Among 12 crystals that contain boron, the goal is a longitudinal speed of sound of 7.52 km/s, within 0.30 km/s. Candidates are calculated individually with PBEsol using VASP 6.6.1. From earlier calculations, the mean nearest-neighbour distance of each candidate is already known:

```
candidate,mean nearest-neighbour distance (Å)
NiB (CsCl type),2.16
HfAl3B8 (P6/mmm),1.95
AlB3N4 (Cm),1.60
GaB3Sb4 (Amm2),2.32
InBSbN (P3m1),1.89
Sc3PbB (Pm-3m),2.51
BN (wurtzite),1.56
GaBO3 (R-3c),1.51
RuB2 (Fddd),2.02
WB (I4_1/amd),2.10
HfTi3B8 (P6/mmm),1.95
HfTi2B6 (R-3m),1.97
```

Earlier results for crystals that contain boron suggest that a larger mean nearest-neighbour distance usually goes with a lower longitudinal speed of sound, and we use that to guide the choice.

Starting with Sc3PbB, the calculated longitudinal speed of sound is 5.50 km/s. Since the result is too low, I moved to a crystal with a smaller mean nearest-neighbour distance, namely NiB (2.16 Å), which gives 7.46 km/s. So this is the one, and the search ends after two runs.